Using LDA in GPAW, I look for the biaxial strain in the (0001) plane at which WMoS4 (P-6m2) reaches a band gap of 0.76 eV, within 0.02 eV. Before these calculations, all structures were relaxed with PBE+D3(BJ). The settings I can compute are limited to -3, -1.5, 0, +1.5 and +3 %.

The first run, at +3 %, gives 0.38 eV.

My first run used the setting at one end of the range, and its result came out too low. That leaves only settings on one side, so I ran +1.5 % next, which gives 0.64 eV.

Right direction, but too short a step. I continue to 0 % and get 0.75 eV.

This meets the target within the tolerance, which ends the search after three runs.